## Search among crystals that contain yttrium for a specified band gap

Among 11 crystals that contain yttrium, the one with a band gap of 2.6 eV, within 0.1 eV, was sought. The band gap was calculated for one candidate at a time with PBE in VASP. Earlier calculations have provided the volume per atom for each candidate. These values are given below.

```
candidate	structure	volume per atom (Å³)
Y2GaSn2As	Amm2	24.20
YSi2	P6/mmm	19.22
YAl7N8	P3m1	11.46
YGaO3	P3m1	13.27
YSn3	Cu3Au type	26.36
La2YAlO6	P-6m2	15.38
YPb3	Cu3Au type	29.39
Y4PTe3	Pm-3m	27.69
Y5GaN6	P3m1	16.47
CsYSn2O6	P4/mmm	14.03
LaY2Al3O9	P-3m1	10.53
```

Among crystals that contain yttrium, a larger volume per atom has been found in earlier results to go mostly with a smaller band gap, and the choice of candidates was guided accordingly. First, Y4PTe3 was calculated, yielding a band gap of 0.0 eV. This result is too low, so a candidate with a smaller volume per atom was taken next: CsYSn2O6, with a volume per atom of 14.03 Å³. It gave 0.8 eV. As the value fell short of the target, LaY2Al3O9, whose volume per atom is smaller at 10.53 Å³, was calculated next and gave 3.0 eV. A straight line through the last two results places the target at a volume per atom of about 11.17 Å³. Of the remaining candidates, YAl7N8 comes nearest (11.46 Å³), and it gave 2.6 eV. The search was accordingly concluded, this crystal being the one that was looked for.